This example asks at which number of layers the minimum direct gap of In2SeS (R3m) equals 1.3 eV, to within 0.1 eV. We answer it by calculations in GPAW with PBE+D3(BJ). Calculations are available only at the following settings: 1, 2, 3 and 4 layers.

The search begins at 1 layer, where the result is 1.9 eV. Since the first run already sat at one end of the range of settings and its value was too high, the remaining candidates all lie on one side of it. Of these, 3 layers comes next, and it gives 1.0 eV.

Since the target falls between the values at 1 layer and 3 layers, we try 2 layers, which lies between them, and obtain 1.3 eV. The search therefore ends after three runs, since the result is within the tolerance.

To summarize, the table that follows gives each run in turn, in the order in which they were made.

```
layers  minimum direct gap (eV)
1                           1.9
3                           1.0
2                           1.3
```